## Biaxial strain in the (10-10) plane as a route to a target mean nearest-neighbour distance in YCuTe2 (P3m1)

Calculations with PBEsol in VASP serve to find the biaxial strain in the (10-10) plane that brings the mean nearest-neighbour distance of YCuTe2 (P3m1) to 2.684 Å, to within 0.002 Å. Calculations are available only at -1.2, 0, +1.2 and +2.4 %, so the answer must be chosen from these settings.

At +2.4 %, the starting point, the result is 2.694 Å. Because stretching a crystal usually moves its atoms apart, a value that is too high calls for a move to 0 %. That setting gives 2.675 Å. A linear estimate from the last two results puts the target at about +1.1 %, so the run is made at +1.2 %, the closest setting available, and gives 2.684 Å. This agrees with the target of 2.684 Å within the tolerance, so the search ends after three runs.

All runs discussed so far are collected in the following table in chronological order.

\begin{tabular}{lr}
\hline
strain (\%) & mean nearest-neighbour distance (Å) \\
\hline
2.4 & 2.694 \\
0 & 2.675 \\
1.2 & 2.684 \\
\hline
\end{tabular}